### The birefringence of BN (zinc blende) as a function of biaxial strain in the (001) plane

At which biaxial strain in the (001) plane does the birefringence of BN (zinc blende) reach -0.015, within 0.003? We answered this with calculations using PBE in VASP. Calculations are available only at -2, -1, 0, +1 and +2 %, so the answer is limited to these settings.

The search began at 0 %, where the value is 0.000. The value is above the target, but a single run gives no direction, so we tried +2 % next and obtained -0.033. From a straight line through the two latest points, the target should lie at about +0.9 %. The closest setting, +1 %, gives -0.016. This is within the tolerance, which ends the search after three runs.